**Sheets that contain sulfur screened by minimum direct gap**

We have 12 sheets that contain sulfur to choose from. We want one with a minimum direct gap of 1.86 eV, give or take 0.06 eV. Each candidate is calculated in turn with PBE+D3(BJ) in VASP. From earlier calculations, each candidate has a known mean nearest-neighbour distance. The table collects them.

| candidate | form | mean nearest-neighbour distance (Å) |
|---|---|---|
| BeSnS2 | 4 layers | 2.2055 |
| W4TeS7 | 2 layers | 2.4344 |
| GeS2 | single layer | 2.2469 |
| In8Te2Se5S | single layer | 2.6646 |
| WS2 | parallel, S over S | 2.4094 |
| Mo3SeS5 | single layer | 2.4136 |
| ScBiTe2S | single layer | 2.8751 |
| W2Mo2SeS7 | single layer | 2.4140 |
| NbBiSe2S2 | 2 layers | 2.5238 |
| Mo3Te2S4 | 2 layers | 2.4686 |
| HfS2 | turned 180°, S over S | 2.5386 |
| Bi2Se2S | 3 layers | 2.8768 |

To choose, we use what earlier results show for sheets that contain sulfur. Those with a larger mean nearest-neighbour distance mostly have a smaller minimum direct gap.

We begin with ScBiTe2S and get 0.87 eV. The result is too low. We move to a smaller mean nearest-neighbour distance and take HfS2 (2.5386 Å). It gives 1.90 eV. The search is over after two runs: this crystal is the one we were looking for.